Calculations with PBE in VASP 6.6.1 were performed for one candidate at a time, in order to identify among 12 crystals that contain potassium one whose density is 1.6 g/cm³, within 0.1 g/cm³.

The mean atomic mass of each candidate is already known and is listed below.

| candidate | structure | mean atomic mass (u) |
|---|---|---|
| K3W | Fm-3m | 75.3 |
| KZr2 | P6/mmm | 73.8 |
| KI | CsCl type | 83.0 |
| KF | Amm2 | 29.0 |
| KTmI4 | I4/mmm | 119.3 |
| KSi3 | P4_2/mmc | 30.8 |
| KC | C2/m | 25.6 |
| K3ErC2 | P-3m1 | 51.4 |
| K4Sn | Im-3m | 55.0 |
| KCd2P2 | Fmmm | 65.2 |
| KTaO2 | P-4m2 | 63.0 |
| KRh | P-1 | 71.0 |

Earlier results for crystals that contain potassium show that those with a higher mean atomic mass mostly have a higher density. This relation was used to guide the choice of candidates. A value of 2.8 g/cm³ was obtained for the first candidate, K3ErC2. As the value exceeded the target, KF, whose mean atomic mass is lower at 29.0 u, was calculated next and gave 2.4 g/cm³. This result is too high, so a candidate with a lower mean atomic mass was taken next: KC, with a mean atomic mass of 25.6 u. It gave 1.6 g/cm³. This crystal was therefore identified as the one sought, after three runs.